**YCrO4 (I4_1/a): finding the biaxial strain in the (001) plane that gives the wanted volume per atom**

Here we look for a biaxial strain in the (001) plane that brings the volume per atom of YCrO4 (I4_1/a) to 12.26 Å³. The tolerance is 0.02 Å³. The runs use PBE in Quantum ESPRESSO. Only a fixed set of settings can be run: -2, -1, 0, +1 and +2 %.

Our first setting is 0 %. It gives 12.00 Å³.

The last value was too low. Since stretching a crystal usually gives it more volume, the right move is toward +1 %. The result there is 12.13 Å³.

A straight line through the last two runs reaches the target at about +2.0 %. The nearest available setting is +2 %. It gives 12.25 Å³.

That falls within the tolerance. We are done after three runs.